Looking through films that contain germanium for a set value of work function

Runs with PBE in GPAW are made on 13 films that contain germanium, one candidate at a time, to find one with a work function of 4.02 eV to within 0.05 eV.

The mean nearest-neighbour distance of each candidate is known from earlier calculations:

| candidate | crystal structure | film | mean nearest-neighbour distance (Å) |
|---|---|---|---|
| Ge5Te2O8(001) | – | 9 Å, Te at the surface | 1.9298 |
| TiNbGe2(010) | Cmmm | 9.5 Å | 2.6333 |
| LaCu2Ge2(100) | I4/mmm | 8.5 Å | 2.5892 |
| CoGe2(10-10) | CdI2 type | 7.9 Å | 2.3180 |
| Ni2Ge(001) | Pnma | 3.6 Å | 2.3891 |
| WMoSi2Ge2(100) | – | 8 Å, Ge at the surface | 2.6247 |
| BaScSiGe(010) | Amm2 | 6.4 Å | 2.7369 |
| MoGe2(110) | I4/mmm | 11.8 Å | 2.6190 |
| PtGe(001) | Pnma | 9.2 Å | 2.5098 |
| CaGe2(11-20) | CdI2 type | 10.1 Å | 2.7301 |
| NbGe2(0001) | P6_222 | 4.5 Å | 2.6414 |
| Pt2Ge(10-10) | P-62m | 17.7 Å | 2.5077 |
| NiGe(010) | Pnma | 5.2 Å | 2.3346 |

For films that contain germanium, earlier data show a smaller work function mostly accompanying a larger mean nearest-neighbour distance. That trend informs which candidate comes next. The calculation for Pt2Ge(10-10), the first candidate, gives 4.99 eV. That is too high, so a crystal with a larger mean nearest-neighbour distance is next: BaScSiGe(010), whose mean nearest-neighbour distance is 2.7369 Å. It gives 3.08 eV. By a linear estimate the target sits at a mean nearest-neighbour distance of about 2.6241 Å, so the next candidate is WMoSi2Ge2(100), with 2.6247 Å, the nearest of those left. Result: 4.41 eV. A straight line through the last two results puts the target at a mean nearest-neighbour distance of about 2.6576 Å. Of those left, NbGe2(0001) (2.6414 Å) is nearest, and it gives 4.28 eV. Above target, hence a candidate with a larger mean nearest-neighbour distance: CaGe2(11-20), with 2.7301 Å, giving 4.03 eV. That matches the target of 4.02 eV. Search closed after five runs.